The thickness of a film with (110) faces at which the ionisation energy of Mg3BN3 (P4/mmm) reaches 4.07 eV, within 0.02 eV, was sought by calculations at the SCAN+rVV10 level with VASP. The crystal structures had been relaxed beforehand with HSE06. For this search, computations are limited to the settings 4.4, 6.5, 8.7 and 10.9 Å.

The starting point was 8.7 Å, for which 4.00 eV was found. With the value below the target and only one run available, a second point was required. At 4.4 Å, 4.38 eV was obtained. Since the target is bracketed by the runs at 4.4 Å and 8.7 Å, 6.5 Å was chosen as an intermediate setting. It yielded 4.06 eV. The tolerance is met, and the search is concluded with three runs in total.

In the table below, each run described above is given in the order of execution.

| thickness (Å) | ionisation energy (eV) |
|---|---|
| 8.7 | 4.00 |
| 4.4 | 4.38 |
| 6.5 | 4.06 |